A crystal with a chosen minimum direct gap among crystals of space group R-3

Aim: find which of 9 crystals of space group R-3 has a minimum direct gap of 4.61 eV, within 0.08 eV. The minimum direct gap is calculated with LDA in Quantum ESPRESSO, one candidate at a time. Before these calculations, the structures had been relaxed with r2SCAN. The table gives the known mean atomic mass of each candidate.

```
candidate  mean atomic mass (u)
KTaO3                     53.61
TaSn2BiO6                 72.33
La2YAlO6                  48.97
CdTiO3                    41.65
LaScB2O6                  30.15
C                         12.01
YSc2AlO6                  30.18
TiZnO3                    32.25
Ba2TaBiO6                 76.06
```

Earlier results for crystals of space group R-3 show a trend. Those with a higher mean atomic mass mostly have a smaller minimum direct gap. This guides the choice of candidates.

1. Start with CdTiO3. The run gives 2.98 eV.
2. Below the target. Next candidate: C, with a lower mean atomic mass of 12.01 u. Result: 4.75 eV.
3. Too high. So the next candidate has a higher mean atomic mass. This is LaScB2O6, at 30.15 u. Result: 4.62 eV.

The result is within the tolerance. This crystal is the answer. The search took three runs.